Exercise: the share of Zr replaced by Zn that gives Zr (hcp) a chosen density

The density of Zr (hcp) is to reach 7.0 g/cm³, within 0.1 g/cm³, by a suitable choice of share of Zr replaced by Zn. Calculations with MACE-MPA-0 in MACE 0.3.16 find it. We may compute the crystal at 0, 25, 50 and 75 % and at no other setting.

Run 1, at 25 %, gives 6.8 g/cm³.

The value is below the target, but one point gives no direction. A second run at 0 % gives 6.5 g/cm³.

A straight line through the last two runs reaches the target at about 42 %. The nearest available setting is 50 %, which gives 7.0 g/cm³.

This is within the tolerance, and the search stops here, after three runs.